The goal is a mean nearest-neighbour distance of 2.0029 Å for NaLiMg2F6 (Amm2), within 0.0010 Å, by adjusting the biaxial strain in the (100) plane. The runs below were done with PBEsol in VASP 6.6.1. Only the following settings can be run: -2, -1, 0, +1 and +2 %.

The first calculation is at -2 % and yields 1.9993 Å. The value so far is too low. Since stretching a crystal usually moves its atoms apart, the next setting to try is 0 %, which gives 2.0099 Å. A linear estimate based on the last two runs suggests -1.3 %. The closest setting is -1 %, and the calculation there gives 2.0061 Å. The search ends without a match. Settings -2 % and -1 % are neighbours, and their results bracket 2.0029 Å, yet both fall outside the tolerance. Of the two, -1 % comes closest at 2.0061 Å. Interpolating linearly between them puts the target at roughly -1.5 %.

Here are all the runs described above, in the order they were made:

| strain (%) | mean nearest-neighbour distance (Å) |
|---|---|
| -2 | 1.9993 |
| 0 | 2.0099 |
| -1 | 2.0061 |